I searched 13 crystals of three elements for a mean nearest-neighbour distance of 2.63 Å, allowing 0.04 Å. The calculations were made with PET-OMat-S in UPET 0.3.1, one candidate after another. The known values of mean atomic mass for the candidates are these:

```
candidate  structure  mean atomic mass (u)
SrCd2P2        P-3m1                  74.9
VGaCo2       Heusler                  59.6
Hg7Te5Se2        R3m                 157.1
ZrGeN2        P4/mmm                  48.0
KPd2As2       P4/mmm                  80.4
TiAlSi          Fdd2                  34.3
GaIn2N3        I-4m2                  56.9
SiGeO4          P6_3                  27.5
Ni6SiGe       P4/mmm                  56.6
AlGa5N6           R3                  38.3
MnCrSe2        P-3m1                  66.2
Ta6SnPb         Pm-3                 176.5
Li4RhH4         I4/m                  15.0
```

Earlier results for crystals of three elements show that those with a higher mean atomic mass mostly have a larger mean nearest-neighbour distance. I used this to guide the choice of candidates. The search began with Hg7Te5Se2, which gave 2.81 Å. To bring the value down, the next crystal needed a lower mean atomic mass. I took SrCd2P2, with 74.9 u, and the result was 2.76 Å. Since this exceeds the target, I turned to a crystal with a lower mean atomic mass, namely VGaCo2 (59.6 u), and obtained 2.50 Å. On a straight line through the two latest results, the target corresponds to a mean atomic mass of about 67.2 u. Among the remaining crystals, MnCrSe2 is closest at 66.2 u. It gave 2.65 Å. This is the crystal I was looking for, so the search ends here.